### A target minimum direct gap among crystals of space group P3m1

The task: find one of 9 crystals of space group P3m1 whose minimum direct gap is 1.55 eV, within 0.07 eV. We calculate candidates one by one with r2SCANh in VASP. Before these calculations we relax all structures with PBE+D3(BJ). The table gives the known mean atomic mass of each candidate.

```
candidate    mean atomic mass (u)
AlBiO3                      56.79
Mo4Te2Se3S3                 81.01
Zn2AsI                      83.15
Zn2PI                       72.16
CuSbPBr                     74.05
SnSeS                       76.58
GaIn3Se2S2                  79.53
YAlO3                       32.78
Zn2SbI                      94.86
```

For crystals of space group P3m1, earlier results link the two properties: when the mean atomic mass is higher, the minimum direct gap is mostly smaller. We choose candidates with this in mind. We start with YAlO3. The result is 4.60 eV. We need a lower value, so we move to a higher mean atomic mass. SnSeS has 76.58 u and gives 1.55 eV. This is the crystal we are looking for, so the search ends.